The aim is to find which of 14 films with (001) faces has an electron affinity of 4.295 eV to within 0.100 eV. Candidates are taken one at a time and calculated with r2SCAN in the unnamed plane-wave code. Structural relaxation was done beforehand with PBE. The candidates and their band gap, as known from earlier calculations, are these:

| candidate | crystal structure | film | band gap (eV) |
|---|---|---|---|
| CdAs(001) | Pbca | 8.2 Å | 0.933 |
| Mg2ZnO3(001) | Immm | 9.1 Å | 1.887 |
| MgGeO3(001) | C2/m | 5.7 Å | 2.256 |
| K2Au2GeSe4(001) | Fddd | 11.8 Å | 1.858 |
| Pb3Se2S(001) | Immm | 13.0 Å | 1.244 |
| PdTe2(001) | Pa-3 | 6.8 Å | 0.267 |
| SrMgO2(001) | Pnma | 17.1 Å | 3.298 |
| ZnSnO3(001) | C2/m | 22.9 Å | 2.015 |
| HfO2(001) | P2_1/c | 5.3 Å | 4.755 |
| KSbSe2(001) | P2/c | 18.8 Å | 1.428 |
| YTaO4(001) | P2_1 | 5.4 Å | 2.884 |
| VO2(001) | rutile | 4.3 Å | 0.242 |
| GeSn(001) | Pmma | 6.3 Å, H-capped | 0.821 |
| GaInO3(001) | C2/m | 11.9 Å | 0.900 |

In films with (001) faces, as earlier results show, the electron affinity mostly decreases as the band gap becomes larger. This served as our guide in the search.

For Mg2ZnO3(001), the first candidate, the calculated electron affinity is 2.681 eV. Too low, so we move to a smaller band gap. The candidate PdTe2(001) has 0.267 eV and gives 4.787 eV. A straight-line estimate through the latest two results gives a band gap of about 0.645 eV. Of the candidates not yet calculated, GeSn(001) lies nearest, at 0.821 eV, and yields 4.282 eV. Since this crystal meets the target, we stop here.